## Adjusting the strain along [100] under uniaxial stress to reach a target transverse strain in Sb4Se3SI4 (Pm)

For Sb4Se3SI4 (Pm), the aim was to find the strain along [100] under uniaxial stress at which the transverse strain reaches -0.222 %, to within 0.050 %. The calculations were made with PBE+D3(BJ) in VASP. The calculations can only be carried out at -2, -1, +1 and +2 %, so the answer is limited to these settings.

The first run, at -2 %, gave 0.548 %.

With the result too high, I relied on the fact that a crystal that is stretched in one direction usually shrinks across it. That points towards -1 %, which gave 0.247 %.

A linear estimate based on the last two runs gives about +0.6 %, so I took the nearest available setting, +1 %. It gave -0.215 %.

As this is within the tolerance, no further runs were needed. The search took three runs in total.